The search covers 12 crystals that contain niobium. Target: a formation energy of -0.53 eV/atom, tolerance 0.10 eV/atom. Each candidate is calculated separately with PBEsol in VASP 6.6.1.

For each candidate, mean nearest-neighbour distance is already available from earlier calculations:

```
candidate         mean nearest-neighbour distance (Å)
TaNbWMoAs8 (Cm)                                2.5687
K2Li8NbVO10 (P1)                               1.9548
TaNbO4 (I4_1md)                                2.0097
NbGaO2 (R-3m)                                  2.1213
BaNb2O6 (P4/mmm)                               2.0610
Nb7Au (Im-3m)                                  2.8195
NbAl2 (P6/mmm)                                 2.6466
NbCo (CsCl type)                               2.6424
Ta3Nb3CN2 (P3m1)                               2.1618
Hf3NbN2 (Amm2)                                 2.1739
TaNb3WC5 (R3m)                                 2.2034
LiNbO2 (P-6m2)                                 2.0556
```

Among crystals that contain niobium, mean nearest-neighbour distance and formation energy mostly rise together in earlier results: a larger mean nearest-neighbour distance goes with a higher formation energy. The search uses this.

K2Li8NbVO10 is calculated first. Its formation energy is -2.24 eV/atom. The result is below the target, so the next candidate has a larger mean nearest-neighbour distance: TaNbWMoAs8, at 2.5687 Å. It gives -0.38 eV/atom. Since the value exceeds the target, Hf3NbN2 is chosen next for its smaller mean nearest-neighbour distance of 2.1739 Å. Result: -1.31 eV/atom. To raise the value, a crystal with a larger mean nearest-neighbour distance is taken: TaNb3WC5, at 2.2034 Å. Its result is -0.49 eV/atom. This crystal is the one sought. The search is complete.